## Determination of the biaxial strain in the (001) plane that yields a prescribed minimum direct gap in Rb2WO4 (C2/m)

The biaxial strain in the (001) plane at which the minimum direct gap of Rb2WO4 (C2/m) reaches 4.77 eV, within 0.01 eV, is sought here by calculations with PBE in SIESTA. The calculations were carried out on structures that had already been relaxed with PBEsol. The settings considered here are restricted to 0, +0.75, +1.5 and +2.25 %.

At 0 %, a value of 4.89 eV is obtained. The first calculation used the setting at one end of the range and gave a value above the target. The search was accordingly restricted to the remaining side, where +0.75 % yielded 4.85 eV. A linear estimate from the last two runs places the target near +2.25 %. The closest setting available is +2.25 %, and it yields 4.77 eV. The target is thus reached within the tolerance, and the search was completed after three runs.